Search of crystals that contain beryllium for a given longitudinal speed of sound

Search across 12 crystals that contain beryllium. Target longitudinal speed of sound: 6.482 km/s ± 0.100 km/s. Each candidate is run with MACE-MPA-0 in MACE. Known mean atomic mass for each candidate:

```
candidate       structure  mean atomic mass (u)
Be2Cd4Se3S3          P3m1                 66.73
TaBe2SbAs4           Pmm2                 77.55
ZnBePb2As4          I-42m                 98.56
Be3CoO4              Amm2                 18.75
Be4CdAu3               R3                 92.42
BeCdSn2As4          I-42m                 82.32
Zn3Be3Te4Se2           P1                 74.29
VBeAg2Se4             I-4                 73.95
BeNi            CsCl type                 33.85
Zn2Be3CdTe3Se3       P31m                 74.16
Zn5BeTeS5            P3m1                 51.98
BeHg2SeS2            P3m1                 92.21
```

Guide for the selection: in earlier results for crystals that contain beryllium, mean atomic masses and longitudinal speeds of sound mostly move in opposite directions.

The first crystal calculated is Be4CdAu3, with a longitudinal speed of sound of 4.190 km/s. Result too low. Next candidate Zn5BeTeS5, mean atomic mass 51.98 u, lower than before. Result 5.089 km/s. The result is below target, so BeNi, with a lower mean atomic mass of 33.85 u, is next. It gives 6.763 km/s. Search closed without a match. From the results so far and the selection rule, the wanted crystal should have a mean atomic mass between 33.85 u and 51.98 u, but none of the untried candidates falls in that range. Closest result: 6.763 km/s for BeNi.